# Locating the biaxial strain in the (0001) plane that sets the density of NaBiS2 (R-3m)

The question was at which biaxial strain in the (0001) plane the density of NaBiS2 (R-3m) comes to 5.125 g/cm³, within 0.005 g/cm³. We answered it with PBE calculations in VASP 6.6.1. Calculations are available only at -1.5, -1, -0.5 and 0 %.

A first calculation at -1 % yielded 5.095 g/cm³. So far the result is too low. It is known that stretching a crystal usually lowers its density. The search therefore moves to -1.5 %. There the value is 5.127 g/cm³. This lies within the tolerance of the target value. No further runs are needed.